A Debye temperature of 387 K, within 20 K, is sought among 16 crystals of three elements, calculating the candidates one by one with SevenNet-0+D3(BJ) in SevenNet. Earlier calculations give the volume per atom of each candidate, as listed in the table below.

\begin{tabular}{lrr}
\hline
candidate & structure & volume per atom (Å³) \\
\hline
LiBiO3 & R-3 & 12.48 \\
ZrPdGe & half-Heusler & 18.97 \\
In2BiSb & P-4m2 & 36.72 \\
YAlO3 & cubic perovskite & 10.06 \\
TiNiSn & half-Heusler & 16.88 \\
ZnIn2Se4 & Ama2 & 26.78 \\
Hf5SiN8 & F-43m & 12.20 \\
SnSiO4 & Pmmm & 10.19 \\
Zn6Te5Se & C2 & 27.23 \\
MgCdSe2 & R3m & 27.26 \\
Zn5SeS4 & Imm2 & 20.11 \\
Sb4Te5Se & Cm & 30.53 \\
YNbO4 & P2/c & 12.41 \\
Al2AsP & R3m & 21.48 \\
Mg5SeS4 & Imm2 & 22.92 \\
ScInO3 & C2/m & 12.79 \\
\hline
\end{tabular}

In crystals of three elements, as earlier results show, the Debye temperature mostly falls as the volume per atom rises, being lower where the volume per atom is larger, and the choice follows this.

1. The first candidate is ZnIn2Se4, with a Debye temperature of 183 K.
2. This result is too low, so a crystal with a smaller volume per atom is taken next: TiNiSn, with a volume per atom of 16.88 Å³. It gives 260 K.
3. The result is too low, which points to a smaller volume per atom. The next candidate is therefore SnSiO4, with a volume per atom of 10.19 Å³, and it gives 671 K.
4. The last two results, joined by a straight line, point to a volume per atom of about 14.81 Å³. Of the remaining crystals, ScInO3, with 12.79 Å³, is closest and gives 367 K.

The result meets the target of 387 K within the tolerance, so this is the crystal sought.